Search for the share of Sn replaced by Pb that yields a specified band gap in CsSnI3 (cubic perovskite)

The question addressed here is which share of Sn replaced by Pb yields a band gap of 1.059 eV for CsSnI3 (cubic perovskite), within 0.080 eV. It is answered by r2SCAN calculations in GPAW. Only the settings 0, 33.3, 66.7 and 100 % could be sampled in the runs.

Starting at 66.7 %, the calculation yields 1.218 eV. A second run is required because the first value lies above the target and a single point does not indicate the direction. At 0 %, 0.434 eV is obtained.

As the results at 0 % and 66.7 % lie on opposite sides of the target, 33.3 % is tried next, yielding 0.818 eV. The results for 33.3 % and 66.7 %, two adjacent settings, lie on either side of 1.059 eV, and both lie outside the tolerance. 66.7 % gives the closest value, 1.218 eV. A linear estimate between the two results places the target at about 53 %.